Our task is to locate the pressure that brings the maximum zone-centre phonon frequency without LO shift of In2AsP (P-4m2) to 299 cm⁻¹, within 2 cm⁻¹, by means of PBE calculations in GPAW. Runs may be carried out at 0, 1, 2 and 4 GPa, and at no other settings.

A first calculation at 1 GPa gives a value of 291 cm⁻¹. The value falls short of the target, but one run does not tell us which way to proceed. We therefore try 0 GPa, which gives 280 cm⁻¹. Drawing a straight line through the two most recent points, we expect the target at roughly 1.7 GPa. The closest setting we can use is 2 GPa. It gives 299 cm⁻¹. This agrees with the target within the tolerance, and the search concludes.